We want to find the pressure at which Ni2Ge (P6_3/mmc) has a lattice parameter c of 5.077 Å, within 0.010 Å. The runs are done with PBE, using GPAW. It is worth stating the constraint explicitly: the only settings available for runs are 0, 5, 10, 15 and 20 GPa.

The first calculation is done at 20 GPa. It gives 4.910 Å. The value so far is too low. Since pressure usually shortens the lattice parameters, the next setting should lie on the side this indicates, and so we take 10 GPa, which gives 4.991 Å. From a linear estimate based on the last two runs, the target should lie near -0.6 GPa. The run at 0 GPa, as close as the settings allow, gives 5.097 Å. Since the results at 0 GPa and 10 GPa bracket the target, the next run is at 5 GPa, in between. We obtain 5.040 Å. Here the search ends without a match. The settings 0 GPa and 5 GPa are neighbours, and the target of 5.077 Å falls between their results, but neither result lies within the tolerance. The closer of the two is 0 GPa, at 5.097 Å. A straight line between the two results would reach the target at about 1.8 GPa.